**Search over biaxial strain in the (010) plane for a prescribed strain normal to the plane of TiTa (Cmmm)**

To identify the biaxial strain in the (010) plane giving a strain normal to the plane of 1.2 % (tolerance 0.1 %) for TiTa (Cmmm), we performed PET-OMAD-S calculations in UPET 0.3.1 at several settings. Runs are available at -1, -0.5, +0.5 and +1 % and at no other settings.

The first run, at -0.5 %, gives 0.6 %.
Because a crystal that is stretched in a plane usually gets thinner across it, a result that is too low points towards -1 %. The calculation at that setting gives 1.3 %.
As this falls within the tolerance, the search stops, having taken two runs in total.